Locating the pressure at which In2TeSe (P4/mmm) attains a given lattice parameter a

We seek the pressure at which the lattice parameter a of In2TeSe (P4/mmm) equals 3.5951 Å to within 0.0060 Å. The calculations use r2SCAN as implemented in VASP 6.6.1. Runs are limited to 0, 1.5, 3 and 6 GPa, and no intermediate settings are available.

At 0 GPa, the starting point, the result is 3.7063 Å. So far the value is too high. It is known that pressure usually shortens the lattice parameters. The search therefore moves to 3 GPa, which gives 3.6444 Å. A linear estimate from the last two results places the target near 5.4 GPa. We therefore run at 6 GPa, the closest available setting, and obtain 3.5932 Å. With this, the target of 3.5951 Å is met within the tolerance, and the search stops here.